Picking a candidate from point defects in crystals that contain selenium with a given change in volume per atom

The question is which of 11 point defects in crystals that contain selenium has a change in volume per atom of 2.2 %, within 0.1 %. The change in volume per atom is calculated with PBE+D3(BJ) in VASP 6.6.1, one candidate at a time. For each candidate, the distance to the site's neighbours is known from earlier work. The table lists them.

```json
[
  {"candidate": "Ga2In2TeSe3", "crystal structure": "P3m1", "defect": "As-doped, cell of 32 atoms", "mean distance to neighbours (Å)": 2.6012},
  {"candidate": "TaW2MoSe8", "crystal structure": "Pmm2", "defect": "Cl-doped, cell of 24 atoms", "mean distance to neighbours (Å)": 2.4768},
  {"candidate": "GaInTeSe", "crystal structure": "R3m", "defect": "Sb-doped, −2.4% biaxial strain in the (0001) plane, cell of 28 atoms", "mean distance to neighbours (Å)": 2.7643},
  {"candidate": "TaWSe4", "crystal structure": "P-6m2", "defect": "6.25% Bi", "mean distance to neighbours (Å)": 3.0020},
  {"candidate": "PdTeSe", "crystal structure": "P3m1", "defect": "Br-doped, cell of 36 atoms", "mean distance to neighbours (Å)": 2.7060},
  {"candidate": "GeSnSe3S", "crystal structure": "P3m1", "defect": "Bi-doped, −1.6% biaxial strain in the (0001) plane, cell of 24 atoms", "mean distance to neighbours (Å)": 2.7335},
  {"candidate": "W3MoSe5S3", "crystal structure": "P3m1", "defect": "Sb-doped, cell of 36 atoms", "mean distance to neighbours (Å)": 2.7534},
  {"candidate": "PtSnSe4", "crystal structure": "P-3m1", "defect": "25% P", "mean distance to neighbours (Å)": 2.3995},
  {"candidate": "ZnSnSe2", "crystal structure": "R3m", "defect": "14.3% Al", "mean distance to neighbours (Å)": 2.3707},
  {"candidate": "HfSeS", "crystal structure": "P3m1", "defect": "8.33% As", "mean distance to neighbours (Å)": 2.6501},
  {"candidate": "ScSbTe2Se", "crystal structure": "R3m", "defect": "P-doped, cell of 35 atoms", "mean distance to neighbours (Å)": 2.5359}
]
```

Looking at earlier results for point defects in crystals that contain selenium, the ones with a larger distance to the site's neighbours mostly show a larger change in volume per atom, so the distance to the site's neighbours serves as a guide in the choice. Starting with Bi-doped GeSnSe3S, the result is 0.6 %. To bring the value up, the next candidate needs a larger distance to the site's neighbours. That is Sb-doped GaInTeSe, with 2.7643 Å, which gives −1.3 %. With Sb-doped GaInTeSe the value went the wrong way, which shows that the distance to the site's neighbours is not the only factor. We are below the target, so I chose TaWSe4 with 6.25% Bi, which has a larger distance to the site's neighbours (3.0020 Å). The calculation gives 2.2 %. So this crystal is the one, found after three runs.